# Searching among crystals that contain lithium for a crystal with a given linear thermal expansion coefficient at 300 K

I search 14 crystals that contain lithium for a linear thermal expansion coefficient at 300 K of 33.3 ×10⁻⁶/K, allowing 1.0 ×10⁻⁶/K. One candidate at a time, I compute the linear thermal expansion coefficient at 300 K with PET-OMAD-S in UPET 0.3.1. I start from the shear moduli found in earlier calculations, listed here for each candidate.

```
candidate             shear modulus (GPa)
LiTaO3 (R3c)                         89.3
Li4MgZn3As4 (P-43m)                  39.1
NaLi2Co3O6 (C2/m)                    94.9
LiNbS2 (P6_3/mmc)                    53.2
LiF (rock salt)                      56.2
LiMgPtSn (F-43m)                     39.1
Li4Zn4PN3 (P-43m)                    68.4
LiAg (I4_1/amd)                      22.1
Li4Al4SiGe3 (P-43m)                  45.6
Li2MgAg3 (P-3m1)                     16.4
NaLi5Sb2 (P3m1)                      19.6
NaLiS (half-Heusler)                 11.6
Li4BrCl3 (Pm-3m)                     21.5
Li2AuGe (F-43m)                      30.8
```

In earlier results for crystals that contain lithium, the linear thermal expansion coefficient at 300 K is mostly smaller when the shear modulus is higher. This tells me which candidate to try. The first candidate is NaLi2Co3O6. Its linear thermal expansion coefficient at 300 K is 8.0 ×10⁻⁶/K. The result is below the target. Next I try Li4MgZn3As4, whose shear modulus is lower (39.1 GPa), and obtain 16.2 ×10⁻⁶/K. Since that falls short, I pick NaLiS, with the lower shear modulus of 11.6 GPa. Its result is 33.3 ×10⁻⁶/K. This is the crystal I was looking for, found after three runs.